Which of 11 crystals of space group R3m has a volume per atom of 24.964 Å³, within 0.900 Å³? Candidates were calculated one at a time with r2SCAN in VASP. Each candidate's mean atomic mass, known beforehand, is given in the table below.

\begin{tabular}{lr}
\hline
candidate & mean atomic mass (u) \\
\hline
IrHS2 & 64.3 \\
Ti4NbC2N3 & 35.0 \\
Ga5Sb2As3 & 81.7 \\
Ta2Nb2VC5 & 65.9 \\
NaGeI3 & 95.3 \\
MgSnO3 & 38.2 \\
NbVCO & 43.0 \\
Al2SbP & 51.7 \\
BiSbTe3 & 142.7 \\
Ge2Sn3C3 & 67.2 \\
MgAlGaSe4 & 62.4 \\
\hline
\end{tabular}

Among crystals of space group R3m, earlier results had shown that the volume per atom was mostly larger where the mean atomic mass was higher. The candidates were picked with this in mind.

The calculation for IrHS2, taken first, gave 16.736 Å³.

Being too low, the result pointed to a higher mean atomic mass. Ga5Sb2As3 (81.7 u) was calculated next and gave 25.221 Å³.

This one fell within the tolerance and was taken as the result of the search for 24.964 Å³.